The uniaxial stress of Si3Sn3N8 (Pm) depends on the strain along [001] under uniaxial stress. We look for the setting that gives -1.97 GPa, within 0.20 GPa. Each run uses HSE06 in VASP. We restrict the search to the settings we can compute, which are -1.6, -0.8, +0.8 and +1.6 %.

At -1.6 % the calculation gives -2.49 GPa.

Physics points the way here: more stretching needs more tensile stress. With the value too low, we pick +0.8 %. The result is 1.34 GPa.

The results at -1.6 % and +0.8 % bracket the target. The next run, at -0.8 %, lies between them and yields -1.25 GPa.

The target of -1.97 GPa sits between the results of -1.6 % and -0.8 %, two adjacent settings. Neither is close enough. So the search stops here. The nearer one is -1.6 %, which gives -2.49 GPa. A straight line between them meets the target at about -1.26 %.